For ZnSnP2 (I-42d), the aim was to find the share of P replaced by Sb at which the formation energy reaches −0.086 eV/atom, to within 0.008 eV/atom. The calculations were made with LDA in CP2K. Runs are possible only at the following settings: 0, 25, 50, 75 and 100 %.

The calculation at 25 %, the first of the series, gave −0.123 eV/atom. Since the value was too low and the direction was not yet known, I made a second run at 0 %, obtaining −0.192 eV/atom.

The last two runs, joined by a straight line, suggest about 38 %. At 50 %, the nearest setting available, the result was −0.090 eV/atom. With this result the target is met within the tolerance, after three runs.